Among 12 crystals that contain iron, we look for a maximum instantaneous d-shell moment of 1.64 μB, within 0.04 μB. Calculations with PBEsol+DMFT in w2dynamics handle one candidate at a time. The atomic positions and cells come from an earlier relaxation with PBEsol. The DMFT results are for the paramagnetic state at 600 K. Previous work has computed the maximum lasting d-shell moment for each candidate. The table collects these values.

| candidate | max. lasting moment of a d shell (μB) |
|---|---|
| FeP (I4/mmm) | 1.06 |
| FeNi2Pd (P4/mmm) | 2.72 |
| Fe2As2O7 (C2/m) | 3.84 |
| Cr5Fe (Cmmm) | 1.11 |
| Fe3Ni7PdPt (Pmmm) | 2.64 |
| FeNi3 (Cu3Au type) | 2.51 |
| V4Fe7RhSi4 (P-43m) | 0.65 |
| YFe2 (cubic Laves) | 1.13 |
| FeSiGe (I4/mmm) | 0.25 |
| Fe3Co5 (I4/mmm) | 1.63 |
| Fe2Ni5Pd (I4/mmm) | 2.64 |
| FeCoSi (P-3m1) | 2.33 |

Earlier results for crystals that contain iron show a pattern. Those with a larger maximum lasting d-shell moment mostly have a larger maximum instantaneous d-shell moment. That helps steer the search.

First up is FeNi3, with a result of 2.74 μB.

This is above the target. A candidate with a smaller maximum lasting d-shell moment should help, and FeSiGe has one, at 0.25 μB. Its result is 1.63 μB.

This crystal matches 1.64 μB closely enough. The search is over.